**Adjusting the strain along [100] under uniaxial stress to obtain a chosen transverse strain for RbKH4N2 (Pm)**

The aim is to find the strain along [100] under uniaxial stress at which the transverse strain of RbKH4N2 (Pm) reaches -0.239 %, within 0.040 %. Calculations with LDA in VASP are used to answer this. Runs can be performed at -1.5, -0.75, +0.75 and +1.5 %, and at no settings in between.

The search begins at +1.5 %, with a result of -0.440 %. At this point the result is too low. It is known that a crystal that is stretched in one direction usually shrinks across it. This points the search toward +0.75 %, where the value is -0.228 %. This meets the target of -0.239 % within the tolerance, so the search stops after two runs.